MgCdSn2O6 (R3): setting the mean nearest-neighbour distance by strain along [0001] under uniaxial stress

Our goal here: a mean nearest-neighbour distance of 2.0626 Å for MgCdSn2O6 (R3), within 0.0005 Å, by choosing the right strain along [0001] under uniaxial stress. All runs are done with PET-OMAD-S+D3(BJ) in UPET. The settings we are able to run are 0, +1.5, +3 and +4.5 %, and no others.

We start at 0 % and get 2.0583 Å. The result so far is too low. Since stretching a crystal usually moves its atoms apart, the next run uses +1.5 %, which gives 2.0610 Å.

A linear estimate from the last two runs points to about +2.4 %. We take +3 %, the closest available setting, and get 2.0636 Å. Between +1.5 % and +3 % there is no further setting to try, and neither of them lands within the tolerance of the target. Of the two, +3 % comes closest with 2.0636 Å. If we draw a straight line between the results, 2.0626 Å is reached at about +2.4 %.